## Control of Fermi velocity in WMoN2 (Pmm2) by strain along [100] under uniaxial stress

For WMoN2 (Pmm2), we seek the strain along [100] under uniaxial stress that yields a Fermi velocity of 5.319 ×10⁵ m/s to within 0.010 ×10⁵ m/s, by means of PBEsol calculations in FLEUR MaX-R8.1. Structural relaxation was carried out beforehand at the r2SCAN level. The search is restricted to the discrete settings -2, -1, 0, +1 and +2 %.

An initial run at -2 % yields 5.394 ×10⁵ m/s. The starting setting lay at the end of the available range and produced a value that was too high. Only settings on one side are thus admissible, and 0 %, tested next, gives 5.319 ×10⁵ m/s. This value meets the target within the tolerance, and no further calculations are required.